Finding the share of S replaced by Te that gives SiS2 (Ibam) a chosen density

My aim was to find the share of S replaced by Te for which the density of SiS2 (Ibam) comes to 3.93 g/cm³ with an accuracy of 0.10 g/cm³. I did this with r2SCAN+D3(BJ) in VASP. The settings available to me were 0, 12.5, 50, 75 and 100 %, and no others.

At 12.5 %, where I began, the value came out as 2.46 g/cm³. With the value too low and only one point so far, I needed a second run to see the trend. At 50 % I got 3.42 g/cm³. I drew a straight line through my last two results, which crosses the target near 70 %. The nearest setting available was 75 %, giving 3.95 g/cm³. Since this lies within the tolerance, I took it as the final result and stopped.